The aim is to find the biaxial strain in the (001) plane at which the density of NiPtSiGe (Pm) equals 9.96 g/cm³ to within 0.02 g/cm³. Calculations were performed with PBE in VASP. The computed settings are restricted to -1.5, 0, +1.5 and +3 %.

The first run, at 0 %, gives 10.09 g/cm³. Because stretching a crystal usually lowers its density and the present value is too high, setting +1.5 % was taken next. It gave 9.95 g/cm³. This value lies within the tolerance of the target, and the search stops here. Exactly 9.96 g/cm³ is expected at about +1.39 %, as interpolated between the runs.